# Searching crystals that contain tin for a target effective hole mass

The candidates are 16 crystals that contain tin, and the target is an effective hole mass of 2.14 mₑ, within 0.20 mₑ. Calculations with r2SCAN in VASP treat them one at a time. All structures were first relaxed with PBE and then used for these calculations. Earlier calculations give the band gap of each candidate, listed in the table below.

| candidate | band gap (eV) |
|---|---|
| Sn4PbTe4S (R3m) | 0.317 |
| Sn4TeSeS6 (Cm) | 0.494 |
| Si3Sn2C5 (P3m1) | 1.041 |
| HfTi2SnO8 (P3m1) | 4.273 |
| HfZn2SnO6 (R3) | 3.096 |
| TiSnPb2O6 (Fm-3m) | 3.024 |
| Si5SnC6 (P3m1) | 0.632 |
| SnPTe3 (P2_1/c) | 0.658 |
| Si2GeSnO8 (P2/m) | 2.846 |
| Sc2GeSnO6 (R3) | 2.454 |
| HfSi2SnO8 (Cm) | 3.367 |
| Si14GeSn (Amm2) | 0.622 |
| MgSn4O5 (R3m) | 0.395 |
| Sn2CO6 (C2) | 2.348 |
| Ti2SnPbO6 (R32) | 1.348 |
| Zn2GeSnO6 (Ima2) | 2.222 |

For crystals that contain tin, earlier results link a larger band gap with a larger effective hole mass in most cases, which indicates where to look next.

For SnPTe3, the first candidate, the result is 1.16 mₑ.

Since the result falls short of the target, the next choice is Si3Sn2C5, whose band gap of 1.041 eV is larger. It yields 0.51 mₑ.

Contrary to the rule of thumb, Si3Sn2C5 takes the value further from the target, which shows that the band gap alone does not decide it. The search goes on. A value that is too low calls for a larger band gap, so Sc2GeSnO6, whose band gap is 2.454 eV, is calculated next, giving 2.26 mₑ.

This is the crystal sought, and the search ends.